Among 10 crystals that contain tellurium, a crystal with a volume per atom within 0.5 Å³ of 21.4 Å³ is sought. Each candidate is calculated in turn with PBEsol+D3(BJ), using the unnamed code.

For all candidates, the mean atomic mass is known in advance:

```
candidate           mean atomic mass (u)
SnTe (rock salt)                     123
HgTe (I-4m2)                         164
PtTe (R-3m)                          161
BeTe (zinc blende)                    68
SnTe (zinc blende)                   123
PbTe (rock salt)                     167
HgTe (zinc blende)                   164
HgTe (P3_221)                        164
PdTe2 (CdI2 type)                    121
MoTe2 (P6_3/mmc)                     117
```

For crystals that contain tellurium, earlier results indicate that the volume per atom is mostly larger where the mean atomic mass is higher. The choice of candidates follows this.

A first calculation for PdTe2 gives 22.8 Å³. Being above the target, this calls for a lower mean atomic mass. MoTe2, at 117 u, gives 22.7 Å³. Above the target, the search moves to a lower mean atomic mass and takes BeTe (68 u). This gives 21.2 Å³. This crystal satisfies the tolerance and is the one looked for, and the search concludes after three runs.